Protocol: selecting one of the crystals that contain hafnium by its Young's modulus

Using MACE with MACE-MPA-0, I determine which of 12 crystals that contain hafnium has a Young's modulus of 201.57 GPa, to within 10.00 GPa, by calculating one candidate after another. The table below lists the volume per atom of each candidate, taken from earlier calculations.

| candidate | volume per atom (Å³) |
|---|---|
| Hf2GeN4 (Pm) | 14.956 |
| HfNb5N6 (P-31m) | 11.106 |
| HfTiCo4Ge4 (Cmmm) | 14.357 |
| ZrHfNb2O8 (Cm) | 13.885 |
| HfPt (CsCl type) | 18.527 |
| Rb4HfSe4 (P-43m) | 37.518 |
| HfSi2SnO8 (Cmmm) | 10.170 |
| HfWCN (R3m) | 11.054 |
| HfMoSi4 (F222) | 14.879 |
| Hf3TiNi4Si4 (P-43m) | 15.587 |
| Sr2HfNbO6 (P4/m) | 13.769 |
| Hf3Nb2C5 (R-3m) | 12.079 |

In earlier results for crystals that contain hafnium, the ones with a larger volume per atom have mostly shown a lower Young's modulus. This guides which candidate I try next.

I begin with HfWCN and obtain a Young's modulus of 303.33 GPa. The last value is too high. I continue with Hf3TiNi4Si4, whose volume per atom of 15.587 Å³ is larger, and get 197.13 GPa. This is the crystal sought. The search is complete.